Using B3LYP in VASP, we calculate the minimum direct gap of 13 crystals of three elements one by one until a value of 1.909 eV, within 0.090 eV, is found. The crystal structures used here had been relaxed beforehand with r2SCAN.

The mean atomic mass of each candidate is already known and is listed in the table below.

<table>
<tr><th>candidate</th><th>mean atomic mass (u)</th></tr>
<tr><td>TiSnBr6 (Fm-3m)</td><td>80.8</td></tr>
<tr><td>SiGe5N8 (Pm)</td><td>35.9</td></tr>
<tr><td>PbTiO3 (cubic perovskite)</td><td>60.6</td></tr>
<tr><td>ScNbO4 (P-4m2)</td><td>33.6</td></tr>
<tr><td>Cd2TeS (Cm)</td><td>96.1</td></tr>
<tr><td>HfPbO3 (cubic perovskite)</td><td>86.7</td></tr>
<tr><td>GeSn2N4 (P2_1/m)</td><td>52.3</td></tr>
<tr><td>V2MoO8 (Cmm2)</td><td>29.6</td></tr>
<tr><td>Pb2TeS (Cm)</td><td>143.5</td></tr>
<tr><td>ScGaN2 (Cm)</td><td>35.7</td></tr>
<tr><td>Zn2TeS (Cm)</td><td>72.6</td></tr>
<tr><td>Ga3As2P (Imm2)</td><td>65.0</td></tr>
<tr><td>Hg2TeS (Cm)</td><td>140.2</td></tr>
</table>

To guide the choice, we rely on earlier results for crystals of three elements: in these, a higher mean atomic mass is mostly found together with a smaller minimum direct gap. For Ga3As2P, the first candidate, the calculation yields 2.003 eV. To bring the value down, the next candidate is Zn2TeS, with a higher mean atomic mass, namely 72.6 u. Its result is 2.750 eV. For Zn2TeS the value has moved the wrong way, although the mean atomic mass suggested otherwise. This is a reminder that the mean atomic mass is only a rough guide, and the search continues. To bring the value down, the next candidate is Cd2TeS, with a higher mean atomic mass, namely 96.1 u. Its result is 1.955 eV. The search ends with Cd2TeS, whose value of 1.955 eV meets the target after three runs.